**Strain along [111] under uniaxial stress and the transverse strain of Hf4CoIr3Sb4 (P-43m)**

This search looked for the strain along [111] under uniaxial stress that brought the transverse strain of Hf4CoIr3Sb4 (P-43m) to 0.46 %, within 0.09 %, using PBEsol calculations in VASP. The calculations could be set up only at the following settings: -3, -1.5, +1.5 and +3 %.

The first calculation was done at −3 % and gave 0.92 %.
The last value was too high. The next setting, +1.5 %, was taken from the side indicated by the fact that a crystal that is stretched in one direction usually shrinks across it, and the run gave −0.43 %.
From the last two runs, a linear estimate placed the target near −1.5 %. The closest setting that could be used was −1.5 %, where the value was 0.45 %.
With 0.45 % at −1.5 %, the target was met and the search stopped after three runs.